Task: find the strain along [0001] under uniaxial stress at which TaSiC2 (P3m1) has a mean nearest-neighbour distance of 1.9432 Å, within 0.0010 Å. The runs use PBEsol in VASP. Runs are possible only at -3.6, -2.4, -1.2 and 0 %.

The first run is at -1.2 %. It gives 1.9509 Å. The current value is too high. Physics tells us that stretching a crystal usually moves its atoms apart. This points to -2.4 %, which gives 1.9431 Å. This is within the tolerance. The search ends. Between the runs, the value would be exactly 1.9432 Å at about -2.38 %.